The aim is a density of 1.770 g/cm³ for Na3P (P6_3/mmc), within 0.006 g/cm³, and the setting to vary is the biaxial strain in the (0001) plane. Each run is a PET-MAD-S 1.6 calculation in UPET. My calculations are limited to the following settings: -2, -1, 0, +1 and +2 %.

At -1 % I obtain 1.831 g/cm³. So far the result is too high, and I know that stretching a crystal usually lowers its density. That points me to 0 %. It gives 1.798 g/cm³. Drawing a straight line through the last two results, I expect the target near +0.8 %. I take the closest available setting, +1 %, and get 1.767 g/cm³. This is close enough to the target of 1.770 g/cm³, and the search ends after three runs.

The table below lists all the runs I have just described, in the order in which I made them.

| strain (%) | density (g/cm³) |
|---|---|
| -1 | 1.831 |
| 0 | 1.798 |
| 1 | 1.767 |